Finding a crystal with a chosen elastic constant C11 among crystals that contain gallium

Here 11 crystals that contain gallium are checked one at a time for an elastic constant C11 of 101.7 GPa, to within 10.0 GPa, using SevenNet-l3i5 in SevenNet. For reference, the table below gives the formation energy of the candidates, taken from earlier calculations.

| candidate | structure | formation energy (eV/atom) |
|---|---|---|
| Sc3Al4GaO12 | R3 | −3.01 |
| BaSr5GaBiO2 | P4/mmm | −1.42 |
| Ga3Te2S | P-3m1 | −0.24 |
| AlGa3Cu4O8 | P-3m1 | −1.51 |
| Ga2InAs2P | P3m1 | −0.29 |
| GaW4Se8 | F-43m | −0.44 |
| MgGa3Ni4 | R-3m | −0.37 |
| Sr3Ga | Fm-3m | −0.02 |
| ScAl2GaN4 | P-42m | −1.18 |
| GaAlN2 | P3m1 | −0.98 |
| AlGa2As3 | P3m1 | −0.40 |

In earlier results for crystals that contain gallium, the elastic constant C11 was mostly lower where the formation energy was higher. This helps decide which candidate to try.

For Sr3Ga, the first candidate, the calculation gives 15.6 GPa.

The result is too low. We move to GaW4Se8, whose formation energy is lower at −0.44 eV/atom, and get 117.4 GPa.

By a linear estimate, the target needs a formation energy of about −0.38 eV/atom. Among the remaining crystals, MgGa3Ni4 is closest at −0.37 eV/atom. Its result is 191.1 GPa.

MgGa3Ni4 went the wrong way, which shows that the formation energy alone does not settle it. Since the result is too high, we turn to Ga3Te2S, which has a higher formation energy (−0.24 eV/atom). It gives 66.9 GPa.

Since the result is too low, we turn to Ga2InAs2P, which has a lower formation energy (−0.29 eV/atom). It gives 100.1 GPa.

This is the crystal we were looking for, so the search stops here.